The target is an effective electron mass of 0.088 mₑ, within 0.020 mₑ. The candidates are 12 crystals that contain magnesium. One candidate at a time is calculated with LDA in the unnamed code.

Earlier calculations give the minimum direct gap of each candidate. The table lists these values.

| candidate | structure | minimum direct gap (eV) |
|---|---|---|
| Mg5CdTe6 | C2 | 1.141 |
| MgCdO2 | I-42d | 1.196 |
| MgAl2SnO6 | R32 | 1.699 |
| MgZn3Cd2Se6 | P31m | 0.995 |
| Mg2CdHg2Te3S2 | Cm | 0.351 |
| MgIn2SiO6 | I4/m | 0.921 |
| MgZn3Pb2Se6 | P31m | 0.548 |
| Cs2MgPbBr6 | Pmm2 | 1.995 |
| MgSnO2 | P4mm | 1.989 |
| MgZrAl2O6 | R32 | 3.847 |
| Mg2HgSeS2 | Cm | 1.500 |
| Mg3Cd5Te6Se2 | R3m | 0.528 |

This search draws on earlier results for crystals that contain magnesium. In those, the effective electron mass was mostly larger when the minimum direct gap was larger. The next candidate is chosen accordingly.

For MgCdO2, the first candidate, the effective electron mass is 0.235 mₑ. The value is too high. The search moves to a smaller minimum direct gap. For Mg2CdHg2Te3S2, with 0.351 eV, the result is 0.073 mₑ. This crystal is the one that was looked for.